The share of In replaced by Al giving In2AsP (P-4m2) a lattice parameter c of 5.755 Å (within 0.020 Å) is sought. Each run uses PBEsol in VASP 6.6.1. Runs are available only at 0, 25, 50, 75 and 100 %.

Initial setting 75 %, result 5.664 Å.

Too low. One run does not show the direction, so a second run at 100 %: 5.575 Å.

From a linear fit to the last two runs, target near 49 %. Closest setting 50 % gives 5.759 Å.

This is within the tolerance around the target of 5.755 Å, so the search ends here after three runs.